**A search of crystals of space group I-4 for a prescribed band gap**

Calculations with PBE in GPAW are used to find, among 11 crystals of space group I-4, one with a band gap of 1.88 eV within 0.08 eV. Each calculation treats a single candidate. The geometries on which these values rest were obtained by relaxation with PBEsol. The candidates are listed below with their mean atomic mass, which is known beforehand.

```
candidate	mean atomic mass (u)
TaWSi2C4	58.63
GaInCu2Te4	102.75
Ga4InSb5	100.25
GaInCu2Se4	78.44
Al5As4P	46.56
ZnCu2SiSe4	67.06
GaInCu2S4	54.98
Ga5SbP4	59.43
ZrSi5N8	24.55
Ga2HgS4	66.90
SrCaHfRuO6	50.33
```

The selection relies on a trend found earlier for crystals of space group I-4: a higher mean atomic mass mostly accompanies a smaller band gap.

1. The first calculation, for SrCaHfRuO6, yields a band gap of 0.00 eV.
2. Being below the target, the result points to a crystal with a lower mean atomic mass. For ZrSi5N8, with 24.55 u, the calculation gives 3.37 eV.
3. The result exceeds the target. The next candidate is therefore Al5As4P, whose mean atomic mass is higher at 46.56 u. Its result is 1.46 eV.

The search ends without a match. Judging by the results so far and by the rule that guided the search, the wanted crystal should have a mean atomic mass between 24.55 u and 46.56 u, yet none of the untried candidates falls in that interval. The closest result was that of Al5As4P, at 1.46 eV.